## Search among crystals that contain phosphorus by density

Calculations with PBE in VASP, done for one candidate at a time, are used to find which of 8 crystals that contain phosphorus has a density of 5.985 g/cm³, within 0.100 g/cm³.

Below, each candidate appears with its known mean atomic mass.

\begin{tabular}{lrr}
\hline
candidate & structure & mean atomic mass (u) \\
\hline
MgReP3 & C2/m & 60.7 \\
AlP5 & P-62m & 30.3 \\
Sn2P & C2/m & 89.5 \\
Sr3RhP & Pm-3m & 79.3 \\
YTaP2 & P-6m2 & 83.0 \\
BiP6 & Fm-3m & 56.4 \\
Sb2P3H & P4/mmm & 56.2 \\
Ge2P3 & Cmc2\_1 & 47.6 \\
\hline
\end{tabular}

Among crystals that contain phosphorus, a higher mean atomic mass has mostly gone with a higher density in earlier results, and the search uses this as a guide. First comes Sb2P3H, whose density comes out as 3.543 g/cm³. Too low. Moving to a higher mean atomic mass, the next choice is YTaP2 (83.0 u), which yields 6.060 g/cm³. With this crystal found, the search is complete after two runs.